**A search of crystals of space group Cm for a given effective hole mass**

Given 12 crystals of space group Cm, we look for one whose effective hole mass equals 0.991 mₑ within 0.040 mₑ, calculating candidates one by one with PBE in VASP 6.6.1. The band gap of each candidate is known from earlier calculations and is listed below.

| candidate | band gap (eV) |
|---|---|
| Mg3Zn3Se5S | 1.62 |
| Ga3InN4 | 0.85 |
| Al8In2As5P5 | 1.18 |
| Ca2Mg4Bi3Sb | 0.69 |
| VGaSb4S10 | 0.44 |
| ZrSiN2O | 2.77 |
| Sc2AlGaB2N6 | 2.12 |
| Al12Sb2AsP9 | 0.58 |
| Ga3In2As2P3 | 0.46 |
| AlGa4P5 | 1.66 |
| Mg3Cd3Se4S2 | 1.49 |
| Sc3Zn2InO8 | 2.23 |

Earlier results for crystals of space group Cm show that those with a larger band gap mostly have a larger effective hole mass. This guides the choice of the next candidate.

1. We begin with Sc3Zn2InO8 and obtain 1.047 mₑ.
2. The result exceeds the target. We therefore choose Sc2AlGaB2N6, whose band gap is smaller (2.12 eV), and obtain 0.997 mₑ.

The condition is satisfied, and the search is complete after two runs.